# Finding the crystal among crystals of space group C2/m with the wanted minimum direct gap

This search goes through 8 crystals of space group C2/m looking for a minimum direct gap of 2.826 eV, within 0.100 eV. We run r2SCAN in the unnamed plane-wave code on one candidate at a time. Here is the volume per atom of every candidate, as found in earlier calculations.

| candidate | volume per atom (Å³) |
|---|---|
| SnPb3Se4 | 28.931 |
| NbGaO4 | 12.445 |
| SnPb3S4 | 26.139 |
| SnPb3Te4 | 34.243 |
| ZrTiZn2O6 | 12.448 |
| Tl2CuAuO2 | 21.897 |
| SiGe | 21.348 |
| Na2HfZnO4 | 11.521 |

Earlier results for crystals of space group C2/m show that those with a larger volume per atom mostly have a smaller minimum direct gap. We use this to guide the choice. The search opens with SnPb3Te4. Its minimum direct gap is 0.781 eV. The value is too low, so we went for Tl2CuAuO2, which has a smaller volume per atom of 21.897 Å³. It gives 1.385 eV. That is too low, so we moved to a crystal with a smaller volume per atom: ZrTiZn2O6, at 12.448 Å³. It gives 2.889 eV. That matches the target of 2.826 eV, so this crystal is our answer and the search is done.